Finding a crystal with a given band gap among crystals of two elements

Task: find which of 8 crystals of two elements had a band gap of 1.0 eV, within 0.1 eV. The band gap was calculated with PBE+SOC in VASP 6.6.1, one candidate at a time. Earlier calculations had given the volume per atom for every candidate. These values are listed below.

| candidate | volume per atom (Å³) |
|---|---|
| CdS (zinc blende) | 26.1 |
| GaSb (zinc blende) | 30.0 |
| ZrB2 (P6/mmm) | 10.3 |
| KBr (rock salt) | 37.6 |
| BaS (rock salt) | 33.6 |
| HfB2 (P6/mmm) | 9.9 |
| RbH (rock salt) | 27.6 |
| CuI (zinc blende) | 28.1 |

For crystals of two elements, earlier results showed volume per atom and band gap rising together: where the volume per atom was larger, the band gap was mostly larger as well. The candidates were chosen accordingly.

Started with RbH, which gave 2.9 eV. Since the value was too high, the next candidate needed a smaller volume per atom. ZrB2, at 10.3 Å³, was run and gave 0.0 eV. Since the value was too low, the next candidate needed a larger volume per atom. CdS, at 26.1 Å³, was run and gave 1.0 eV. The value fell within the tolerance, so the search ended with this crystal.